The question is which of 10 crystals that contain sulfur reaches a minimum direct gap of 0.77 eV within 0.07 eV. Each candidate gets its own rSCAN calculation in GPAW. The geometries come from an earlier relaxation with r2SCAN+D3(BJ).

For each candidate the table gives the known mean atomic mass.

```
candidate,structure,mean atomic mass (u)
GaS,P6_3/mmc,50.89
SiS2,Ibam,30.74
SiS2,P4_2/nmc,30.74
SnS2,Ibam,60.94
In2SeS,P-3m1,85.17
MoTeS,R3m,85.20
Al8Te3Se3S2,Pm,56.23
PtSeS,P3m1,102.04
SnS2,CdI2 type,60.94
Al2SeS,P-3m1,41.25
```

In earlier results for crystals that contain sulfur, the mean atomic mass and the minimum direct gap mostly move in opposite directions, with a higher mean atomic mass usually meaning a smaller minimum direct gap. This guides my choice.

1. My first calculation is for Al8Te3Se3S2. The result is 1.25 eV.
2. That is too high, so I take a crystal with a higher mean atomic mass: SnS2 (Ibam), with 60.94 u. It gives 2.42 eV.
3. SnS2 (Ibam) did not behave as the rule of thumb predicts and moved the value away from the target. I conclude that the mean atomic mass is not everything and continue. To bring the value down I go to a higher mean atomic mass: PtSeS at 102.04 u gives 0.73 eV.

The result is close enough to 0.77 eV, which makes this the crystal I was after.